This search goes through 10 crystals that contain lithium, calculating one refractive index at a time with PBEsol in VASP 6.6.1, until one comes within 0.06 of 1.89. For each candidate we already have the minimum direct gap from previous calculations:

| candidate | structure | minimum direct gap (eV) |
|---|---|---|
| Li4SiO4 | Cmcm | 5.33 |
| Li3NbO8 | I-42m | 2.44 |
| Li2O | antifluorite | 5.33 |
| LiAlC | P6_3/mmc | 2.13 |
| LiLaO2 | P6_3/mmc | 3.33 |
| CsLiMoO4 | F-43m | 4.63 |
| LiBiF6 | R-3 | 2.88 |
| NaLiAl2O4 | C222_1 | 4.06 |
| LiMgSb | P6_3mc | 1.32 |
| Li2HgI4 | P-42m | 1.52 |

The choice of candidate is guided by earlier results for crystals that contain lithium, in which a larger minimum direct gap mostly came with a lower refractive index. We begin with Li4SiO4. Its refractive index comes out as 1.67. Since the result is below the target, we look for a smaller minimum direct gap. CsLiMoO4, at 4.63 eV, gives 1.60. With CsLiMoO4, the value moved away from the target. The rule of thumb does not hold here, which means the minimum direct gap is not all that counts. We continue. Since the result is below the target, we look for a smaller minimum direct gap. NaLiAl2O4, at 4.06 eV, gives 1.64. The value falls short of the target, so we go to a smaller minimum direct gap. For LiLaO2 (minimum direct gap 3.33 eV), the result is 1.90. Since this is close enough to 1.89, we have found the crystal and stop here after four runs.